In this search, the setting that changes is the biaxial strain in the (001) plane, and the goal is a band gap of 0.955 eV for HfPt2SnSe8 (P2/m), within 0.010 eV. All runs use HSE06 in VASP 6.6.1. Before these calculations, each structure was relaxed with another method, r2SCAN+rVV10. The calculations can only be carried out at a fixed set of settings, namely -1.5, -0.75, 0, +0.75 and +1.5 %.

At −0.75 %, the starting point, the result is 0.931 eV. The value is below the target, but from one run we cannot yet tell which way the setting should change. A second run at 0 % gives 0.839 eV. Since the last change made things worse, the next run goes the other way, to −1.5 %. The result is 0.958 eV. That result lies within the tolerance, and the search ends here, after three runs. Interpolated between the runs, the point of exactly 0.955 eV lies near −1.417 %.

Taken together, the runs described above look like this, listed in the order they were performed.

| strain (%) | band gap (eV) |
|---|---|
| −0.75 | 0.931 |
| 0 | 0.839 |
| −1.5 | 0.958 |